Choosing the biaxial strain in the (001) plane that gives Si2GeC (Pmn2_1) a target volume per atom

The volume per atom of Si2GeC (Pmn2_1) is to be brought to 15.004 Å³, within 0.020 Å³, by choosing the biaxial strain in the (001) plane. Calculations use PET-MAD-S 1.6 in UPET. Only the settings -0.75, 0, +0.75 and +1.5 % are available for calculation.

The first run, at 0 %, gives 14.742 Å³. The search has so far given a value that is too low. We used the fact that stretching a crystal usually gives it more volume to choose the next setting. That setting is +0.75 %. The result is 14.877 Å³. The last two runs, joined by a straight line, point to about +1.46 %. The closest available setting, +1.5 %, gives 15.010 Å³. The deviation from 15.004 Å³ is within the tolerance. In total, the search took three runs.

The table below summarizes the runs described above in their original sequence.

| strain (%) | volume per atom (Å³) |
|---|---|
| 0 | 14.742 |
| 0.75 | 14.877 |
| 1.5 | 15.010 |